The aim is to identify the share of Sn replaced by Si for which the lattice parameter c of SnO2 (Pbcn) equals 4.8456 Å to within 0.0400 Å. This is addressed by calculations with VASP at the r2SCAN level. Only the settings 0, 25, 50, 75 and 100 % could be sampled in the runs.

At 75 %, a value of 4.6887 Å is obtained. With the value too low and the direction of change not yet known, a second setting, 25 %, is tried. This gives 5.0565 Å. A linear estimate from the last two runs places the target at about 54 %. The calculation is therefore performed at 50 %, the closest available setting, and yields 4.8255 Å. This result meets the target within the tolerance. The search was accordingly concluded, three runs having been made in all.